## Finding the pressure that gives Si2GeSnO8 (Imm2) a chosen minimum direct gap

For Si2GeSnO8 (Imm2), we search for the pressure that brings the minimum direct gap to 2.43 eV within 0.03 eV. Each run is a PBE calculation in CP2K 2026.2. Structural relaxation was done beforehand with PBEsol. We can run the calculation at 0, 5, 10 and 15 GPa, and at no other setting.

The search begins at 15 GPa, with a result of 3.05 eV. Because the first run already sat at the end of the range and came out too high, every remaining setting lies on one side of it. We therefore continued with 10 GPa and obtained 2.85 eV.

Following a straight line through the last two runs leads to roughly -0.5 GPa. The closest available setting, 0 GPa, yields 2.42 eV. That is close enough to the target of 2.43 eV, and the search stops after three runs.

For reference, every run is collected in the following table in the order it was carried out.

| pressure (GPa) | minimum direct gap (eV) |
|---|---|
| 15 | 3.05 |
| 10 | 2.85 |
| 0 | 2.42 |